Which of 12 crystals of three elements has a volume per atom of 24.4 Å³, within 0.5 Å³? The volume per atom is determined for one candidate at a time with VASP 6.6.1 using PBE+rVV10L. For all candidates the mean atomic mass is available in advance, as the following table shows.

```
candidate	structure	mean atomic mass (u)
Ti2N2O	Cmc2_1	27.95
LaZn3Si2	P6/mmm	65.20
GaAlN2	R3m	31.18
Sc2InN3	P-3m1	41.13
W2TeSe3	P3m1	122.03
AlBN2	P3m1	16.45
NaInSe2	R-3m	73.94
ZrHfSe4	P4/mmm	97.60
Y3InN4	Pm-3m	54.70
Y2AlN3	P-3m1	41.14
SrTiO3	R3m	36.70
LiInSe2	R-3m	69.93
```

Earlier results for crystals of three elements show that those with a higher mean atomic mass mostly have a larger volume per atom, and this trend guided the choice of candidates.

The search starts with LiInSe2, for which the calculation gives 21.7 Å³. Because the last value is too low, NaInSe2 is chosen next for its higher mean atomic mass of 73.94 u, yielding 24.4 Å³. This crystal is therefore the one that was sought, and the search ended there.